The aim is to find, among 12 crystals that contain iodine, a crystal with a longitudinal speed of sound of 2.04 km/s, to within 0.04 km/s. Each candidate is calculated in turn with PET-MAD-S 1.6 in UPET.

I start from the mean nearest-neighbour distances of the candidates, which earlier calculations provide:

```
candidate,structure,mean nearest-neighbour distance (Å)
NaSr2AsI2,P-6m2,3.1862
Cs2Pb2I3Br3,Pmc2_1,3.2254
RbPbI3,cubic perovskite,3.4232
Rb2AgSbI6,P4/mmm,3.1564
Zr2Ge2PI,P4mm,2.7330
K2MgI4,I4/mmm,3.0672
Cs2GeSnI6,P4/mmm,3.2466
Li4AgI5,R-3m,3.0017
CsSnI2Cl,Pmmm,3.1974
InPbI3,Cmcm,3.2645
TlI,CsCl type,3.6866
CsRb3Ba4I12,Pm,3.5126
```

Within crystals that contain iodine, earlier results link a larger mean nearest-neighbour distance to a lower longitudinal speed of sound in most cases. I let this steer the search. First, Zr2Ge2PI: 3.92 km/s. Too high. I pick CsRb3Ba4I12, with a larger mean nearest-neighbour distance of 3.5126 Å, and get 2.19 km/s. A linear estimate places the target at about 3.5802 Å in mean nearest-neighbour distance. Among the remaining crystals, TlI (3.6866 Å) is nearest. Its result is 2.03 km/s. This crystal fits the requirement. Search complete.